For GeSnTeSe (Pmn2_1), we look for the biaxial strain in the (010) plane that brings the strain normal to the plane to -1.38 %, allowing a tolerance of 0.20 %. Each run is a calculation with rev-vdW-DF2 in VASP 6.6.1. We should keep in mind that runs can only be made at the following settings: -3, -1.5, +1.5 and +3 %.

The first run, at -1.5 %, gives 0.85 %.

The value so far is too high. Since a crystal that is stretched in a plane usually gets thinner across it, the next setting should lie on the side this indicates, and so we take +1.5 %, which gives -0.68 %.

If we draw a straight line through the last two points, it meets the target near +2.9 %. We take +3 %, the closest setting we have, and obtain -1.45 %.

That lies within the tolerance of the target, so the search ends here.